**Finding the share of Na replaced by K that gives Na (bcc) a chosen lattice parameter a**

What share of Na replaced by K gives Na (bcc) a lattice parameter a of 4.8507 Å, within 0.0500 Å? PBE calculations in VASP 6.6.1 provide the answer. Calculations are available only at 0, 25, 50 and 75 %.

A first run at 75 % yields 5.0051 Å.

At the first setting, which lies at one end of those available, the value is too high. It follows that the next candidate is 50 %. This run gives 4.7523 Å.

The target of 4.8507 Å falls between the results for the adjacent settings 50 % and 75 %, and neither is within the tolerance. Interpolation gives about 60 %. Of the settings available, 50 % is closest, with 4.7523 Å.